The aim is to find which of 13 crystals of space group P4/mcc has a mean nearest-neighbour distance of 2.096 Å, to within 0.020 Å. The mean nearest-neighbour distance is calculated for one candidate at a time with MACE-MPA-0 in MACE.

The table below lists the known mean atomic mass of each candidate.

```
candidate,mean atomic mass (u)
Nb4CoP,76.9
SbTe4,126.4
Sr2TiRuO6,42.0
La2AlGaO6,47.1
TaCl4,64.5
Sr2NbRuO6,46.5
Sr2TiIrO6,51.1
Nb4NiSi,76.4
NbRuPb2O6,70.4
Sr2ZrHfO6,54.1
Sr2ZrSnO6,48.1
Sr2RuSnO6,49.1
Nb4FeSi,75.9
```

Among crystals of space group P4/mcc, a higher mean atomic mass has mostly gone with a larger mean nearest-neighbour distance in earlier results. This trend is used to choose which candidate to try.

The first candidate is Sr2NbRuO6, whose mean nearest-neighbour distance comes out at 2.141 Å.

Since the result is above the target, Sr2TiRuO6 is chosen next for its lower mean atomic mass of 42.0 u. Its result is 2.110 Å.

This is the crystal that was sought, and the search ends here.